Using CP2K with PBEsol, we vary the biaxial strain in the (010) plane for AlGa4InN6 (Cm) until its minimum direct gap comes to 1.659 eV, within 0.010 eV. Only the settings -2, -1, 0, +1 and +2 % can be computed, and the search is restricted to them.

The first run, at 0 %, gives 1.483 eV. The first value is too low, and one point gives no direction. The run at +2 % returns 1.160 eV. The straight line through the last two results meets the target at roughly -1.1 %. Running at the nearest setting, -1 %, gives 1.626 eV. Going further in the same direction, the run at -2 % gives 1.679 eV. Neither -2 % nor -1 % meets the tolerance, although the target of 1.659 eV lies between their results and the two settings are neighbours. The closest result is 1.679 eV, from -2 %. Drawing a straight line between both results gives about -1.6 % for the target.